The aim is to find, among 12 crystals that contain nickel, one with a formation energy of -2.155 eV/atom within 0.030 eV/atom. Candidates are calculated one at a time with PBE in GPAW.

Earlier calculations give the mean nearest-neighbour distance of each candidate, listed below.

| candidate | structure | mean nearest-neighbour distance (Å) |
|---|---|---|
| MnFeNi4Pt2 | P-4m2 | 2.598 |
| Ni2RuSi6 | I4/mmm | 2.376 |
| NiPtRu2 | P4mm | 2.628 |
| Co6NiPtSi8 | R3 | 2.336 |
| NiPd | P-3m1 | 2.556 |
| Ga2NiTe4 | P-42m | 2.551 |
| Co2NiS4 | C2/m | 2.250 |
| ZrNiSi2Ge2 | F222 | 2.687 |
| CoNiCu | I4mm | 2.468 |
| Al4CoNi3 | R3 | 2.411 |
| CoNiCuPt | P4mm | 2.549 |
| RbNiF3 | cubic perovskite | 2.233 |

Previous calculations on crystals that contain nickel show a tendency for the formation energy to be higher when the mean nearest-neighbour distance is larger, and this informs the selection.

The search begins with ZrNiSi2Ge2. Its formation energy is calculated as -0.116 eV/atom.

As the value is above the target, RbNiF3 is tried next, having a smaller mean nearest-neighbour distance (2.233 Å). It yields -2.153 eV/atom.

With the target at -2.155 eV/atom, this result is close enough, and the search concludes with this crystal.